# Search of crystals of space group Fm-3m that contain copper for a target net spin moment per atom

Among 8 crystals of space group Fm-3m that contain copper, one with a net spin moment per atom of 1.59 μB, within 0.06 μB, is sought. Calculations use PBE+U in VASP, one candidate per run. Candidate volumes per atom from earlier calculations are tabulated below.

| candidate | volume per atom (Å³) |
|---|---|
| Gd6Cu16Ge7 | 16.38 |
| Rb2MnCuF6 | 15.03 |
| RbFeCu2F6 | 18.11 |
| Rb2NiCuF6 | 14.21 |
| Ni6CuO8 | 9.80 |
| Eu6Cu15Ag8 | 18.52 |
| Gd6Mg7Cu16 | 18.07 |
| MnCu6O8 | 12.89 |

For crystals of space group Fm-3m that contain copper, earlier results show that those with a larger volume per atom mostly have a larger net spin moment per atom. The next candidate is chosen on this basis.

The search starts with MnCu6O8, which gives 0.18 μB.

Since the value falls short of the target, Eu6Cu15Ag8 is chosen next for its larger volume per atom of 18.52 Å³. Result: 1.54 μB.

This crystal is the one sought. The search is complete.